## In-plane stress of ZnBeTeSe (P3m1) as a function of biaxial strain in the (0001) plane

We search for the biaxial strain in the (0001) plane that brings the in-plane stress of ZnBeTeSe (P3m1) to -1.033 GPa within 0.200 GPa, using PBE in Quantum ESPRESSO 7.5. The setup permits calculations at -1.5, -0.75, +0.75 and +1.5 % and at no other settings.

We start at +0.75 % and obtain 1.013 GPa. The current result is too high, and more stretching needs more tensile stress. The search therefore tries -1.5 % next and obtains -1.948 GPa. The straight line through the two latest runs hits the target at about -0.80 %. We take -0.75 %, the nearest setting, and obtain -0.898 GPa. This meets the target: -0.75 % gives -0.898 GPa, after three runs.